Question: which pressure gives GaAlP2 (R3m) a mean nearest-neighbour distance of 2.3351 Å, within 0.0020 Å? It is answered by runs with PBEsol in Quantum ESPRESSO. At settings other than 0, 1.5, 3 and 6 GPa, no runs are possible.

Starting at 0 GPa, the result is 2.3598 Å.

So far the result is too high, and pressure usually brings the atoms closer together. This points to 3 GPa as the next setting. It gives 2.3344 Å.

That result is close enough to the target of 2.3351 Å, and the search stops after two runs.